Crystals of four elements screened for formation energy

Which of 13 crystals of four elements has a formation energy of −1.715 eV/atom, within 0.100 eV/atom? The formation energy is calculated with PBEsol in VASP, one candidate at a time.

Earlier calculations already provide the mean nearest-neighbour distance for each candidate. These values are:

| candidate | mean nearest-neighbour distance (Å) |
|---|---|
| ZrHfPb2Se6 (Cm) | 2.589 |
| Li2NiCuO4 (Imma) | 1.942 |
| Sn2Pb2Te3Se (C2/m) | 3.077 |
| Hf2Mo2CN3 (R-3m) | 2.193 |
| BaCaCd2O4 (P4/mmm) | 2.311 |
| Sr3Ti2SnO9 (Cmmm) | 2.099 |
| LaCdCuAu (F-43m) | 3.011 |
| Cu2HgSiSe4 (I-42m) | 2.379 |
| KScZr2O6 (Amm2) | 2.089 |
| Co2NiCuSn2 (Immm) | 2.485 |
| Ti4TaSiGe6 (P2) | 2.629 |
| Ca4SbPO (Cmcm) | 2.596 |
| Ga3SbAs3P (Pm) | 2.440 |

Earlier results for crystals of four elements show that those with a larger mean nearest-neighbour distance mostly have a higher formation energy. This guides the choice of candidates. The first candidate is Sr3Ti2SnO9, with a formation energy of −2.954 eV/atom. That is too low, so a crystal with a larger mean nearest-neighbour distance comes next: Co2NiCuSn2, with a mean nearest-neighbour distance of 2.485 Å. It gives 0.026 eV/atom. Joining the last two results by a straight line gives a mean nearest-neighbour distance of roughly 2.259 Å. Among those left, BaCaCd2O4 is nearest at 2.311 Å. It yields −1.750 eV/atom. This crystal fits the requirement within the tolerance, which completes the search after three runs.